In this section I try to find which of 10 crystals that contain lithium has a transverse speed of sound of 3.26 km/s to within 0.05 km/s, calculating the transverse speed of sound of one candidate after another with MACE-MPA-0 in MACE. For each of the candidates, the mean nearest-neighbour distance had already been calculated previously, and the values are listed below.

```
candidate   structure  mean nearest-neighbour distance (Å)
Li2TaNbO6        Pmm2                                1.945
LiTaO3            R3c                                1.953
SrLi3AuSb2        R3m                                2.839
Li2ScSbS4        C2/m                                2.637
Li2YScS4         C2/m                                2.626
LiNi8          I4/mmm                                2.470
Li6BiSbO8          P2                                2.058
LiAsO2           R-3m                                2.213
LiNbSO           Pmm2                                2.113
Li5MoAs2N      P4/mmm                                2.226
```

For crystals that contain lithium, earlier results indicate that a larger mean nearest-neighbour distance usually goes together with a lower transverse speed of sound. This helped in deciding which candidate to try.

The search begins with Li2YScS4, for which the calculation gives 3.14 km/s.

The result is too low, which points to a smaller mean nearest-neighbour distance. The next candidate is therefore LiNi8, with a mean nearest-neighbour distance of 2.470 Å, and it gives 3.08 km/s.

Contrary to the rule of thumb, the result for LiNi8 went away from the target, showing that the mean nearest-neighbour distance is not all that counts, and so the search carries on. Since the result is too low, I chose a crystal with a smaller mean nearest-neighbour distance next, namely LiAsO2 (2.213 Å), and it gives 2.15 km/s.

This does not fit the rule of thumb, since the result for LiAsO2 is further from the target, which means that more than the mean nearest-neighbour distance is involved, and the search continues. Because the last result is too low, Li2TaNbO6 was taken next, as its mean nearest-neighbour distance of 1.945 Å is smaller, and the calculation gives 3.29 km/s.

Since this result lies within the tolerance, this crystal is the one being looked for, and the search was complete after four runs.